Find one of 13 crystals of space group I4/mcm whose formation energy is −1.7893 eV/atom, within 0.1000 eV/atom. You compute the candidates one after another using SevenNet-0 in SevenNet 0.13.0. Previous calculations supply the volume per atom of all candidates, listed below.

```json
[
  {"candidate": "LaAlO3", "volume per atom (Å³)": 11.13},
  {"candidate": "CdPbTe2", "volume per atom (Å³)": 31.74},
  {"candidate": "InTe", "volume per atom (Å³)": 33.96},
  {"candidate": "Hf2Ni", "volume per atom (Å³)": 17.89},
  {"candidate": "AgAu2", "volume per atom (Å³)": 19.02},
  {"candidate": "GaInO3", "volume per atom (Å³)": 11.39},
  {"candidate": "Pd3Ge", "volume per atom (Å³)": 15.40},
  {"candidate": "Na2Au", "volume per atom (Å³)": 25.94},
  {"candidate": "In2Ag", "volume per atom (Å³)": 23.56},
  {"candidate": "KBa4Bi3O", "volume per atom (Å³)": 39.87},
  {"candidate": "Na2Zn", "volume per atom (Å³)": 26.86},
  {"candidate": "SrTaO3", "volume per atom (Å³)": 13.46},
  {"candidate": "MgZrO3", "volume per atom (Å³)": 12.93}
]
```

For crystals of space group I4/mcm, previous calculations show that volume per atom and formation energy mostly rise together. A larger volume per atom thus points to a higher formation energy, and we choose accordingly.

For Pd3Ge, the first candidate, you obtain −0.4303 eV/atom. To bring the value down, you take LaAlO3, with a smaller volume per atom (11.13 Å³), and obtain −3.3436 eV/atom. The last two points suggest, on a straight line, a volume per atom of roughly 13.41 Å³. Among the remaining crystals SrTaO3 is closest, at 13.46 Å³. Its result is −2.8923 eV/atom. None of the untried candidates has a volume per atom between 13.46 Å³ and 15.40 Å³, the range that the results and the search rule point to. The search therefore ends without a match after three runs. The closest value comes from SrTaO3: −2.8923 eV/atom.